Setting the band gap of GaAl3N4 (Pm-3m) by varying the pressure

The aim is a band gap of 3.55 eV for GaAl3N4 (Pm-3m), within 0.02 eV. The pressure required is searched for with G0W0@PBE in VASP 6.6.1. The geometries were taken from an earlier relaxation with PBEsol. Calculations are available for 0, 3, 6, 9 and 12 GPa only.

A first run at 0 GPa gives 3.34 eV.
Since the value at the extreme setting was already too low, the search is limited to the settings on one side. 6 GPa is tried next and gives 3.56 eV.
This is within the tolerance, and the search is ended.
Interpolation between the runs places exactly 3.55 eV at about 5.73 GPa.